For Nb2VSi5Ge (I4mm), we vary the pressure and calculate the density with PBE in VASP until it meets 6.02 g/cm³, within 0.01 g/cm³. The available runs cover 0, 3, 6 and 9 GPa and no other settings.

The search begins at 0 GPa, with a result of 5.73 g/cm³.

Because pressure raises the density, a result that is too low points to 6 GPa as the next setting. That run gives 5.93 g/cm³.

From a linear estimate on the last two points, the target lies at about 8.7 GPa. The run at the nearest setting, 9 GPa, gives 6.02 g/cm³.

That is within the tolerance, which ends the search after three runs.